I searched 10 crystals that contain potassium for a minimum direct gap of 1.51 eV, allowing 0.09 eV. The calculations were made with WC in FLEUR, one candidate after another. Before these calculations, the structures were relaxed with PBEsol. Each candidate's mean atomic mass, known in advance, is given below:

| candidate | mean atomic mass (u) |
|---|---|
| KYSe2 (R-3m) | 71.5 |
| K4BrCl3 (R-3m) | 42.8 |
| KZnSb (P6_3mc) | 75.4 |
| KPbBr3 (cubic perovskite) | 97.2 |
| KNbO3 (Amm2) | 36.0 |
| KPbCl3 (cubic perovskite) | 70.5 |
| KLaO2 (P6_3/mmc) | 52.5 |
| KTlO2 (R-3m) | 68.9 |
| KCdP (P4/nmm) | 60.8 |
| K2PtH4 (I4/mmm) | 39.6 |

For crystals that contain potassium, earlier results indicate that the minimum direct gap is mostly smaller where the mean atomic mass is higher. The choice of candidates followed this. The first calculation, for KTlO2, gave 1.08 eV. As the value was too low, I moved to KLaO2, whose mean atomic mass of 52.5 u is lower. It gave 1.53 eV. This crystal is therefore the one sought, found after two runs.